# Screening films that contain antimony by surface energy

Which of 14 films that contain antimony comes to a surface energy of 1.158 J/m², give or take 0.040 J/m²? To find out, MACE-MPA-0 calculations in MACE 0.3.16 are run for one candidate at a time.

Earlier calculations have already provided the mean nearest-neighbour distance of every candidate, summarised in the table that follows.

```
candidate          crystal structure    film  mean nearest-neighbour distance (Å)
Ga5Sb3As2(11-20)                 R3m   6.3 Å                                 2.55
AlInSbP(11-20)                   R3m   8.4 Å                                 2.51
CoSb2(001)                    P2_1/c   5.8 Å                                 2.49
Ga3InSbAs3(010)                   Cm   4.2 Å                                 2.50
AlGa3SbAs3(010)                   Cm   6.1 Å                                 2.48
Sr2InSbN4(100)                  C2/m  17.4 Å                                 2.31
MnCoSb(110)             half-Heusler   4.1 Å                                 2.46
SrZn2SbAs(11-20)                P3m1   6.5 Å                                 2.69
Al2Ga3Sb3As2(010)                 Cm   4.2 Å                                 2.51
CdSb(010)                       Pbca   8.4 Å                                 2.83
GaInSb2(11-20)                  P3m1   8.9 Å                                 2.71
ZnSb(100)                       Pbca   9.4 Å                                 2.65
AlGaSbAs(11-20)                  R3m   6.2 Å                                 2.50
SnSb(100)                      I-4m2   6.0 Å                                 3.08
```

Among films that contain antimony, a larger mean nearest-neighbour distance has generally gone together with a lower surface energy in earlier results, which helps to decide which candidate to try. First to be calculated is ZnSb(100), which comes out at 0.343 J/m². The value is too low, which points to a smaller mean nearest-neighbour distance. The next choice, MnCoSb(110) at 2.46 Å, yields 1.182 J/m². This result lies within the tolerance, and the crystal is the one sought.